Which of 16 crystals of three elements has an effective electron mass of 0.36 mₑ, within 0.02 mₑ? The effective electron mass is calculated with SCAN in GPAW, one candidate at a time. The structures used here come from a prior relaxation with r2SCAN.

The table lists the minimum direct gap of every candidate, taken from earlier calculations.

```
candidate                  minimum direct gap (eV)
GaInN2 (P3m1)                                0.603
SnPbO3 (cubic perovskite)                    3.291
Hf2SnO6 (P-3m1)                              3.638
MgGeN2 (R-3m)                                3.421
KTaO3 (cubic perovskite)                     3.218
KNbS3 (R3m)                                  1.595
Cs2GeH6 (Fm-3m)                              2.312
Cs2SnCl6 (Fm-3m)                             3.151
KNbSe3 (R3m)                                 0.872
KBrO3 (R3m)                                  4.058
CsPbI3 (cubic perovskite)                    1.558
YAlO3 (cubic perovskite)                     3.989
Al8As5P3 (Amm2)                              1.738
ZnCdSe2 (P3m1)                               1.104
In5AsP4 (Cm)                                 0.671
CsGeI3 (cubic perovskite)                    0.549
```

Previous results on crystals of three elements indicate that the effective electron mass is mostly larger when the minimum direct gap is larger. This trend directs the search. For ZnCdSe2, the first candidate, the effective electron mass is 0.10 mₑ. The result falls short of the target. Next comes Cs2SnCl6, whose minimum direct gap is larger at 3.151 eV. Result: 0.61 mₑ. By a linear estimate, the target corresponds to a minimum direct gap of about 2.148 eV. Among the remaining crystals, Cs2GeH6 at 2.312 eV is closest. It gives 0.42 mₑ. A straight line through the last two results puts the target at a minimum direct gap of about 2.047 eV. Of the remaining candidates, Al8As5P3 comes nearest (1.738 eV) and gives 0.31 mₑ. No match was found in this search. Based on the computed values and the rule used to pick candidates, the crystal sought should have its minimum direct gap between 1.738 eV and 2.312 eV. The untried candidates all lie outside this range. Al8As5P3 came closest, with 0.31 mₑ.